**Matching a desired maximum zone-centre phonon frequency without LO shift across crystals that contain germanium**

Among 10 crystals that contain germanium, we searched for one with a maximum zone-centre phonon frequency without LO shift of 852 cm⁻¹, within 20 cm⁻¹, calculating one candidate at a time with SevenNet at the SevenNet-0 level. The previously known mean atomic masses of the candidates are collected in the following table.

```
candidate,mean atomic mass (u)
Si3Ge2SnC2 (Pm),47
Hf3Ge3N8 (P-6),62
Ti2Pd2SiGe (Pmn2_1),68
MgGeO3 (Cm),29
ZnCo2Ge (Heusler),64
Si4GeC5 (R3m),25
HfGeO4 (P-42_1m),53
GeSn2N4 (Pm),52
GePb3S4 (P4/mmm),103
CoAg2GeSe4 (Pmn2_1),83
```

In earlier results for crystals that contain germanium, crystals with a higher mean atomic mass mostly had a lower maximum zone-centre phonon frequency without LO shift, which guides the selection here. The search starts with Hf3Ge3N8, which yields a maximum zone-centre phonon frequency without LO shift of 806 cm⁻¹. Since the result falls short of the target, we moved to a lower mean atomic mass and calculated HfGeO4 (53 u), obtaining 789 cm⁻¹. This result for HfGeO4 goes against the rule of thumb, moving away from the target, and so the mean atomic mass cannot be all that matters. As the result is too low, Si3Ge2SnC2 was taken next because of its lower mean atomic mass, 47 u, and it gives 696 cm⁻¹. The value for Si3Ge2SnC2 departs further from the target, against the expected trend, so the mean atomic mass is evidently not the only factor. Being too low, this led us to a candidate with a lower mean atomic mass, namely MgGeO3 (29 u), for which the calculation gives 769 cm⁻¹. Being too low, this led us to a candidate with a lower mean atomic mass, namely Si4GeC5 (25 u), for which the calculation gives 840 cm⁻¹. This matches the target of 852 cm⁻¹ within the tolerance, so this crystal is the one in question.